**Transverse strain of TaNb3O8 (C2/m) as a function of strain along [100] under uniaxial stress**

The aim is to find the strain along [100] under uniaxial stress at which TaNb3O8 (C2/m) has a transverse strain of −0.9 % to within 0.1 %. Each run is a PBE calculation in VASP. The accessible settings are limited to -2, -1, +1 and +2 %.

The first run, at −2 %, gives 0.8 %. The current value is too high. It is known that a crystal that is stretched in one direction usually shrinks across it. Accordingly, +1 % comes next and yields −0.4 %. The last two runs, joined by a straight line, point to about +2.2 %. At +2 %, the nearest setting available, the result is −0.8 %. That matches the target of −0.9 % within the tolerance, and the search stops here.